Crystals that contain copper: selection by shear modulus

Task: find which of 9 crystals that contain copper has a shear modulus of 42.54 GPa, within 1.00 GPa. Shear modulus calculated one candidate at a time with EAM in LAMMPS. Earlier calculations give the following volume per atom for the candidates.

```
candidate   structure  volume per atom (Å³)
Fe2NiCu2         Immm                  11.7
Cu2Ag3         P4/nmm                  15.3
AlCu2Mo         F-43m                  14.2
Co2NiCu          P2/m                  11.2
Co2Cu3           Immm                  11.6
AlCuAg2          C2/c                  15.8
CoNi4Cu2Pt       P3m1                  11.6
Cu4AgPt            Pm                  13.1
CoCuAg2           R3m                  14.6
```

For crystals that contain copper, earlier results give a trend: where the volume per atom is larger, the shear modulus is mostly lower. The choice of candidates follows this. Run 1, CoNi4Cu2Pt: shear modulus 59.13 GPa. Above target, so larger volume per atom next: Cu4AgPt, volume per atom 13.1 Å³, gives 29.76 GPa. Below target, so smaller volume per atom next: Fe2NiCu2, volume per atom 11.7 Å³, gives 42.41 GPa. This crystal fits. No further candidates checked.